### The volume per atom of Zr2TaNbN4 (Pmm2) as a function of the biaxial strain in the (001) plane

A search was made for the biaxial strain in the (001) plane at which the volume per atom of Zr2TaNbN4 (Pmm2) equals 11.13 Å³ to within 0.02 Å³, using r2SCAN as implemented in VASP. Only the settings -1, 0, +1 and +2 % can be examined, as the runs are restricted to these values.

The value obtained at 0 %, the starting point, is 11.30 Å³.
Because stretching a crystal usually gives it more volume, a result that is too high points to the side of the range where −1 % lies, and the run at that setting gave 11.14 Å³.
That result falls within the tolerance, which brought the search to an end.